Target: a mean nearest-neighbour distance of 2.5358 Å ± 0.0300 Å. Candidates: 10 crystals of space group Cm that contain tin. Method: PET-OMat-S, UPET, one candidate per run.

For each candidate the mean atomic mass is known in advance. The table gives these values.

```
candidate	mean atomic mass (u)
Si3Ge4Sn	61.7
SiGe3Sn2	80.6
Ni3Au2Sn2	115.3
GeSn2C	80.5
In3CuSn	105.3
VSi5SnC5	30.8
Ni3CuSn2Bi	98.0
Si5Ge6Sn	57.9
TiReSnTe6	124.3
MgZnSn2O6	42.3
```

Within crystals of space group Cm that contain tin, the mean atomic mass and the mean nearest-neighbour distance have so far tended to rise together, those with a higher mean atomic mass mostly having a larger mean nearest-neighbour distance. This informs the selection.

The calculation of Si5Ge6Sn, as first candidate, yields 2.4338 Å.

This is too low, so a crystal with a higher mean atomic mass is taken next: GeSn2C, with 80.5 u. It gives 2.3695 Å.

The result for GeSn2C moved away from the target, contrary to the working rule, so the mean atomic mass is not all that counts. The search continues. Since the value lies below the target, Ni3CuSn2Bi is chosen for its higher mean atomic mass of 98.0 u. Its result is 2.5731 Å.

The result exceeds the target. The next candidate therefore has a lower mean atomic mass: SiGe3Sn2 (80.6 u), which gives 2.5276 Å.

The result matches the target of 2.5358 Å, so this crystal is the one looked for, found after four runs.